For BN (zinc blende), the thickness of a film with (110) faces is varied until the ionisation energy reaches 6.712 eV within 0.009 eV. All runs use PBEsol in Quantum ESPRESSO. These calculations start from structures relaxed with another method, PBE. Calculations can be performed at 5.1, 6.4, 7.7 and 9 Å only.

A first calculation at 5.1 Å gives 6.526 eV. Only settings on one side of the first run remain, since that run sat at the end of the range and fell below the target. Running 6.4 Å gives 6.583 eV. The direction was right, the step too small. Continuing to 9 Å gives 6.707 eV. This value is close enough to the target, and the search stops here.